**Adjusting thickness of a film with (110) faces to set the density of states near the Fermi level of Al5CoNi4 (P4/m)**

Calculations with PBE in VASP 6.6.1 were used to find the thickness of a film with (110) faces that brings the density of states near the Fermi level of Al5CoNi4 (P4/m) to 0.568 states/eV per atom within 0.005 states/eV per atom. The computed settings are restricted to 4.6, 9.1, 13.7 and 18.3 Å.

The first run, at 18.3 Å, gives 0.543 states/eV per atom. An end setting was used first and its value is too low. Only one side is left to search, and 9.1 Å comes next, with 0.567 states/eV per atom. With this result inside the tolerance, the search is complete. It required two runs.